Finding the biaxial strain in the (010) plane that gives Ti4CN3 (Cmmm) a target volume per atom

For Ti4CN3 (Cmmm), the biaxial strain in the (010) plane is sought at which the volume per atom comes to 9.33 Å³ (within 0.02 Å³). Calculations with PBEsol in VASP were used for this. The available settings are limited to -0.8, 0, +0.8 and +1.6 %.

The first run, at 0 %, gives 9.45 Å³. The value so far is too high. Since stretching a crystal usually gives it more volume, the next run uses -0.8 %, which gives 9.33 Å³. The target of 9.33 Å³ is thus met within tolerance, and the search stops here.